Reaching a wanted lattice parameter a in KI (rock salt): a scan of the share of I replaced by Br

Using PBEsol in VASP, we search for the share of I replaced by Br that gives KI (rock salt) a lattice parameter a of 6.57 Å, within 0.02 Å. At settings other than 0, 25, 50, 75 and 100 %, no runs could be done.

We start at 75 %, which gives 6.69 Å. This lies above the target. To find out which way to go, a second run is made at 100 %, and it gives 6.56 Å. This is within the tolerance, so the search ended after two runs. By interpolation between the runs, exactly 6.57 Å corresponds to about 98.1 %.